The question here is at which share of S replaced by Se the lattice parameter a of NiPS3 (single layer) reaches 6.17 Å, within 0.02 Å. It is answered with PET-OMat-S calculations in UPET 0.3.1. Calculations for this entry are available only at 0, 33.3, 66.7, 83.3 and 100 %.

The first run, at 0 %, gives 5.85 Å. The opening run sat at the end of the available range and fell short of the target. Only one direction is left to try, so 66.7 % follows, with a result of 6.06 Å. That moved toward the target without reaching it. Going further, to 100 %, gives 6.18 Å. The value is close enough to the target of 6.17 Å, which ends the search after three runs. If one interpolates between the runs, the point where the value is exactly 6.17 Å lies near 97.2 %.

The runs described above are listed in the table below in the order in which they were made.

```
share replaced (%)  a (Å)
0                    5.85
66.7                 6.06
100                  6.18
```